At which share of O replaced by N does the lattice parameter c of Sr3Ti2O7 (I4/mmm) reach 20.710 Å, within 0.010 Å? Calculations with LAK in VASP 6.6.1 answer this. Only 0, 3.57, 7.14 and 14.29 % are possible as settings for the runs.

The first setting is 7.14 %, and it gives 20.671 Å.
The value is too low. With only one run the direction is unknown, so the next run is at 0 %. It gives 20.559 Å.
The last step took the value further from the target. The next run is at 14.29 %, on the other side, and gives 20.733 Å.
The search ends without a match. Between 7.14 % and 14.29 %, two adjacent settings, the result passes 20.710 Å, yet neither lands within the tolerance. 14.29 % comes closest, giving 20.733 Å. Interpolating linearly between them gives a setting of about 11.6 %.

All runs are collected here in the order they were carried out.

| share replaced (%) | c (Å) |
|---|---|
| 7.14 | 20.671 |
| 0 | 20.559 |
| 14.29 | 20.733 |